This search goes through 14 crystals of four elements looking for a density of 3.7 g/cm³, within 0.1 g/cm³. We run GFN1-xTB in tblite on one candidate at a time. Here is the mean atomic mass of each candidate, which we already know:

<table>
<tr><th>candidate</th><th>structure</th><th>mean atomic mass (u)</th></tr>
<tr><td>Al3Ga3As5P</td><td>P3m1</td><td>57.97</td></tr>
<tr><td>AlB3P2N2</td><td>P2_1/m</td><td>18.67</td></tr>
<tr><td>Ga5InAs5P</td><td>P3m1</td><td>72.42</td></tr>
<tr><td>Ti4VCrC4</td><td>C2/m</td><td>34.24</td></tr>
<tr><td>AlB3AsP3</td><td>P3m1</td><td>28.41</td></tr>
<tr><td>Al2InAs2P</td><td>I-4m2</td><td>58.27</td></tr>
<tr><td>Al3Ga2InAs6</td><td>P3m1</td><td>65.40</td></tr>
<tr><td>Ga5SbAs3P</td><td>Cm</td><td>72.61</td></tr>
<tr><td>Al4As2PN</td><td>I-4</td><td>37.84</td></tr>
<tr><td>B8As3PN4</td><td>R3m</td><td>24.89</td></tr>
<tr><td>Al10SbAsP8</td><td>Pm</td><td>35.71</td></tr>
<tr><td>GaB4P2N3</td><td>R3m</td><td>21.69</td></tr>
<tr><td>HfTi3C2N2</td><td>Pmm2</td><td>46.77</td></tr>
<tr><td>LiZr4CuS8</td><td>F-43m</td><td>49.42</td></tr>
</table>

For crystals of four elements, past results suggest that a higher density usually comes with a higher mean atomic mass. We pick candidates with that in mind.

The first candidate is LiZr4CuS8, and it gives 4.0 g/cm³.

To bring the value down to the target, we chose a crystal with a lower mean atomic mass, namely HfTi3C2N2 at 46.77 u. The result is 7.8 g/cm³.

With HfTi3C2N2, the value went the wrong way. So the mean atomic mass is only part of the picture, and we continue. To bring the value down to the target, we chose a crystal with a lower mean atomic mass, namely GaB4P2N3 at 21.69 u. The result is 3.7 g/cm³.

This crystal meets the target of 3.7 g/cm³, which completes the search.